We want to find the strain along [0001] under uniaxial stress at which ScAlO3 (R32) has a band gap of 7.614 eV, to within 0.010 eV, using GLLB-SC in GPAW 26.7.0. The geometries were taken from an earlier relaxation with PBEsol. The settings open to us are -2, -1, 0, +1 and +2 %, and no runs are possible in between.

A first run at 0 % comes out at 7.807 eV.

Since the value is too high and one point alone gives no direction, we try +1 % next, which yields 7.837 eV.

That was the wrong direction. Going back to the other side, at −2 %, gives 7.609 eV.

With that, the result sits within the tolerance of the target, and the search closes after three runs.

Interpolated between the runs, the setting for exactly 7.614 eV comes out at about −1.95 %.